We have 13 crystals of four elements and want the one whose Young's modulus is 244 GPa, give or take 10 GPa. Using PET-OMat-S in UPET, we compute the Young's modulus candidate by candidate. We start from known values. Earlier calculations give the following mean nearest-neighbour distances:

\begin{tabular}{lr}
\hline
candidate & mean nearest-neighbour distance (Å) \\
\hline
Zn2GeSnAs4 (Ama2) & 2.4876 \\
TiAlNiCu (P4mm) & 2.5396 \\
Co2NiPtSi8 (I4/mmm) & 2.3445 \\
Zn6Te3Se2S (Pm) & 2.4952 \\
TaWMo2N2 (P4mm) & 2.1766 \\
Li2MoGeO6 (R-3) & 1.9264 \\
La2NiGeO6 (P4/mmm) & 2.0537 \\
TiNbRuN3 (P3m1) & 2.0993 \\
Be2CdHgSe4 (P3m1) & 2.3559 \\
Sc4AlGaN6 (C2/m) & 2.1535 \\
PtGeTeS (R3m) & 2.6596 \\
YSc6GaN8 (C2/m) & 2.2006 \\
FeCoNiPt (Pmmm) & 2.5711 \\
\hline
\end{tabular}

For crystals of four elements, earlier results suggest a simple rule: a larger mean nearest-neighbour distance mostly means a lower Young's modulus. We follow it here. First up is Co2NiPtSi8, with a Young's modulus of 134 GPa. Since the result is below the target, we pick TiNbRuN3, with a smaller mean nearest-neighbour distance of 2.0993 Å. Result: 228 GPa. A straight line through the last two results puts the target at a mean nearest-neighbour distance of about 2.0576 Å. Of those left, La2NiGeO6 comes nearest (2.0537 Å), and it gives 210 GPa. The rule of thumb fails for La2NiGeO6, whose result moves away from the target. The mean nearest-neighbour distance is not everything, so the search goes on. Since the result is below the target, we pick Li2MoGeO6, with a smaller mean nearest-neighbour distance of 1.9264 Å. Result: 253 GPa. So this is the crystal we wanted, and the search ends here.